Goal for Nb (bcc): find the biaxial strain in the (001) plane that gives a density of 8.478 g/cm³, to within 0.010 g/cm³. Runs are done in Quantum ESPRESSO 7.5 at the PBE level. Calculations are limited to -1.5, -0.75, 0, +0.75 and +1.5 %.

The first setting tried is 0 %, which gives 8.530 g/cm³. Stretching a crystal usually lowers its density. With the value too high, that points to +1.5 % as the next setting. Result: 8.426 g/cm³.

On a linear estimate the target lies at about +0.75 %. The closest setting that can be run is +0.75 %: 8.473 g/cm³. This meets the target of 8.478 g/cm³. Search ends.